### Finding a wanted density among crystals that contain oxygen

I used r2SCAN in VASP 6.6.1 to find which of 9 crystals that contain oxygen reaches a density of 4.374 g/cm³. The tolerance was 0.200 g/cm³, and each run covered one candidate.

The mean atomic mass is already known for each candidate. Here it is:

| candidate | mean atomic mass (u) |
|---|---|
| K2Sc2TeSO2 (Pmm2) | 45.0 |
| La2Lu2Y2O9 (P3m1) | 63.3 |
| LiMnO2 (Pmmn) | 23.5 |
| HfNb3O8 (C2/m) | 48.8 |
| Sr2ZrPbO6 (I4/m) | 57.0 |
| MgHfAl2O6 (R32) | 35.3 |
| LuGaO3 (Pnma) | 58.5 |
| BaLaAgTeO6 (F-43m) | 60.8 |
| NiWPb2O6 (Fm-3m) | 75.3 |

Earlier results for crystals that contain oxygen show that those with a higher mean atomic mass mostly have a higher density. I used that to choose among the candidates.

The first candidate is BaLaAgTeO6. Its density comes out as 6.916 g/cm³.

The result is above the target. I moved to a crystal with a lower mean atomic mass, HfNb3O8 with 48.8 u. It comes out at 6.753 g/cm³.

The value is too high. Next came MgHfAl2O6, with a lower mean atomic mass of 35.3 u. That gives 6.292 g/cm³.

That is too high. So the next candidate has a lower mean atomic mass: LiMnO2, at 23.5 u. It gives 4.283 g/cm³.

That settles it, after four runs in total.